### Which of the crystals of space group P-6m2 has the wanted formation energy

Here the candidates are 15 crystals of space group P-6m2, and the target is a formation energy of -3.306 eV/atom within 0.100 eV/atom. We compute it with PBE in the unnamed code for one crystal at a time. Below is the mean atomic mass of each candidate, known before the search starts.

| candidate | mean atomic mass (u) |
|---|---|
| Pd4SiGe | 88 |
| Lu2ScAlO6 | 52 |
| Ni2BrN | 53 |
| InAg2Sn | 112 |
| Nb2SeS | 74 |
| Y2ScAlO6 | 35 |
| ZrCo6Si3Ge3 | 57 |
| Al2CuAuO4 | 47 |
| V2Te2S | 78 |
| Ni2PBr | 57 |
| Ni4SiGe | 56 |
| Al2TlCuO4 | 48 |
| Pt4SiGe | 147 |
| Sc2Ni2N3Cl3 | 36 |
| LaDyRu6B3C | 79 |

For crystals of space group P-6m2, earlier results suggest a simple rule: a higher mean atomic mass usually means a higher formation energy. We let this rule steer the search. Our first candidate, Ni2BrN, gives 0.546 eV/atom. That is too high, so the next candidate has a lower mean atomic mass: Y2ScAlO6, with 35 u. It gives -3.375 eV/atom. The search ends here, since this is the crystal we wanted.